To find which of 9 crystals of space group Cmc2_1 reaches a band gap of 2.377 eV within 0.100 eV, candidates are calculated in turn with PBEsol in SIESTA.

Earlier calculations provide the formation energy for every candidate. These values are collected in the following table.

```
candidate    formation energy (eV/atom)
MgCd3O4                           -1.46
Li2La2Si2Sn                       -0.61
Li2La2Si2Ge                       -0.67
In2BN3                            -0.43
Li2La2Si2Pb                       -0.52
Na2Se3                            -0.69
Mg2ZnSe2S                         -1.09
Mg3Se2S                           -1.31
Al3P2N                            -0.83
```

Previous work on crystals of space group Cmc2_1 indicates that a higher formation energy usually accompanies a smaller band gap. This relation helps decide which candidate to try next.

For Li2La2Si2Pb, the first candidate, the result is 0.000 eV.

To raise the value toward the target, we move to a lower formation energy with Mg3Se2S, whose formation energy is -1.31 eV/atom. Its result is 2.855 eV.

Joining the last two results with a straight line points to a formation energy of about -1.18 eV/atom. Among those still untried, Mg2ZnSe2S (-1.09 eV/atom) is nearest, and its result is 2.417 eV.

This crystal is therefore the one that was looked for, and the search ends here.